### Screening crystals that contain palladium for a given density

We search 13 crystals that contain palladium for a density of 7.023 g/cm³, within 0.200 g/cm³, calculating one candidate at a time with PBEsol in GPAW. Each candidate's mean atomic mass is already available, as listed here.

```
candidate	structure	mean atomic mass (u)
HfZnCdPd	Pmmm	116
Ni3PdSi2Ge2	Pm	60
Co2NiPdSi4	P1	49
CoPdSiGe	P2_1	67
La2Al3Ga3Pd2Pt2	P-3m1	98
CeGa2Pd2	P4/nmm	98
TiNb2PdSi4	Pm	57
NiPdSn2	Pmn2_1	101
Na2PdC2	P-3m1	35
Lu4CdPd	F-43m	153
PdSeS	P2_12_12_1	72
TaPd3	I4/mmm	125
CoPdGe2	P2_1	78
```

Among crystals that contain palladium, a higher mean atomic mass has mostly gone with a higher density in earlier results, and the search uses this.

Starting with HfZnCdPd, we obtain a density of 11.146 g/cm³.

This is too high, so a crystal with a lower mean atomic mass is next: Ni3PdSi2Ge2, with 60 u. It gives 7.609 g/cm³.

A straight line through the last two results puts the target at a mean atomic mass of about 51 u. Of the remaining candidates, Co2NiPdSi4 comes nearest, with 49 u, and it gives 7.090 g/cm³.

This result lies within the tolerance, which identifies the crystal being searched for.